The aim was to find the share of C replaced by Si at which the bulk modulus of TaC (rock salt) reached 209 GPa, within 8 GPa. Calculations with PBE in the unnamed code were used to answer this. The workflow allowed runs at 0, 25, 50, 75 and 100 % and at no other settings.

The first run, at 0 %, gave 325 GPa.

A value that was too high came from the first run, which had used the setting at the end of the range. The search therefore continued with 50 % on the only side left, and this run gave 212 GPa.

With the result within the tolerance around the target of 209 GPa, the search was complete after two runs.